The question here is at which biaxial strain in the (001) plane the density of LaCuSeO (P4/nmm) reaches 7.04 g/cm³, to within 0.01 g/cm³. We answer it with r2SCAN+D3(BJ) calculations in VASP 6.6.1. The set of possible runs is fixed: -2.4, -1.6, -0.8 and 0 %.

At 0 %, the first value obtained is 6.95 g/cm³. The value so far is too low. Since stretching a crystal usually lowers its density, the next run moves to −0.8 %, which gives 7.00 g/cm³. From a straight line through the last two runs, the target should lie near −1.44 %. A run at −1.6 %, the nearest setting on offer, gives 7.05 g/cm³. The result lies within the tolerance, which ends the search after three runs.